Which of 10 crystals that contain silver reaches a longitudinal speed of sound of 5.777 km/s, within 0.030 km/s? We answer by computing candidates in turn with EAM in LAMMPS.

Each candidate is listed with its known mean atomic mass.

| candidate | structure | mean atomic mass (u) |
|---|---|---|
| NiAg3 | Cu3Au type | 95.58 |
| AgAu3Pd2 | C2/m | 151.94 |
| AgAu3Pd4 | C2/m | 140.56 |
| Al7Ag | Fm-3m | 37.09 |
| NiAg | P4/mmm | 83.28 |
| Cu6Ag | C2/m | 69.88 |
| Cu2AgPt | P2 | 107.51 |
| Ag3Pt | Cu3Au type | 129.67 |
| TaAgW2 | Cmm2 | 164.12 |
| CoCu2Ag | P-6m2 | 73.47 |

Among crystals that contain silver, those with a higher mean atomic mass mostly have a lower longitudinal speed of sound, according to earlier results. The search uses this trend. The first candidate is AgAu3Pd4. Its longitudinal speed of sound comes out as 3.843 km/s. The result is too low. We therefore pick a crystal with a lower mean atomic mass: Al7Ag, at 37.09 u. It gives 5.782 km/s. With this result inside the tolerance, the search identifies this crystal and stops.